### Finding the shear strain between [1-100] and [0001] that gives TaAg2SbO6 (R-3) a target minimum direct gap

Which shear strain between [1-100] and [0001] brings the minimum direct gap of TaAg2SbO6 (R-3) to 1.497 eV, within 0.008 eV? The answer is sought with PBEsol in CP2K 2026.2. The geometries come from an earlier relaxation with PBE. Calculations are available only at the following settings: 0, +1.8, +3.6 and +5.4 %.

The first run, at +3.6 %, gives 1.382 eV. The value is below the target, but the direction is not yet known, so we try +5.4 %. This gives 1.280 eV.

The linear estimate from the last two runs is about +1.6 %. We take +1.8 %, the nearest setting available, and obtain 1.475 eV. Moving further in the same direction, to 0 %, gives 1.494 eV. The search is complete, since the result now meets the target of 1.497 eV within the tolerance. It used four runs.